The task is to find the biaxial strain in the (001) plane at which BaAl4 (I4/mmm) has a density of 3.24 g/cm³, to within 0.01 g/cm³. The calculations use r2SCAN in GPAW. For this question, results exist at 0, +1.5, +3 and +4.5 % only.

The first run, at 0 %, gives 3.43 g/cm³. Because stretching a crystal usually lowers its density, a result that is too high tells us which side to search on. The next run uses +3 % and gives 3.30 g/cm³. From the last two runs, a linear estimate places the target at roughly +4.4 %. The next run is at +4.5 %, the closest available setting, and yields 3.24 g/cm³. That result is close enough to the target of 3.24 g/cm³, and no further runs are needed.